### Which of the crystals of two elements has the transverse speed of sound we need

To find which of 11 crystals of two elements has a transverse speed of sound within 0.100 km/s of 2.386 km/s, I calculated the candidates in turn with LDA, using VASP 6.6.1.

From earlier calculations, the volume per atom of each candidate is already known:

```
candidate,structure,volume per atom (Å³)
Rb2Te,antifluorite,47.27
CrN,rock salt,7.96
CeTe,CsCl type,26.49
FeAs2,Pnnm,14.45
LiAg7,Fm-3m,15.76
LiF,rock salt,7.47
TiMo2,CdI2 type,15.00
CdS,zinc blende,24.05
AgBr,zinc blende,27.47
Al2Co,Cmmm,12.23
GeS,R3m,18.87
```

Earlier results for crystals of two elements show that those with a larger volume per atom mostly have a lower transverse speed of sound, so I used that to guide my choice. I started with CdS, whose transverse speed of sound came out at 1.918 km/s. As the last result was too low, the search moved to a smaller volume per atom and took LiAg7 (15.76 Å³), giving 1.991 km/s. That was too low. I tried Al2Co next, with a volume per atom of 12.23 Å³, which is smaller, and found 3.590 km/s. A linear estimate from the two latest results gives a volume per atom near 14.89 Å³. I picked TiMo2, whose volume per atom of 15.00 Å³ is closest, and found 2.915 km/s. After four runs, I have to stop the search without a match. Going by the results so far and the rule I used to pick candidates, the crystal we want should have a volume per atom between 15.00 Å³ and 15.76 Å³, but none of the candidates I haven't tried yet falls in that range. The closest I got was LiAg7's, at 1.991 km/s.